The aim is to identify the strain along [0001] under uniaxial stress for which Ta2NbCo8Mo (P3m1) exhibits a maximum atomic spin moment of 1.095 μB within 0.005 μB. The calculations employ PBE as implemented in VASP. Calculations could be carried out only at -1.6, -0.8, 0, +0.8 and +1.6 %.

The first run, at +1.6 %, gives 1.017 μB. A result that is too low at the outermost setting leaves only one direction open. The subsequent run therefore used 0 %, for which the value was 1.057 μB.

A linear estimate from the last two runs gives about -1.52 %. The nearest setting that can be used is -1.6 %, yielding 1.107 μB. The target lies between the results at -1.6 % and 0 %, so the next run is made at -0.8 %, between them. It gives 1.081 μB. With the target of 1.095 μB falling between the results for -1.6 % and -0.8 %, and no further setting available between them, the search ends without a result inside the tolerance. The nearest value, 1.107 μB, is obtained for -1.6 %. By linear interpolation, the target would correspond to approximately -1.23 %.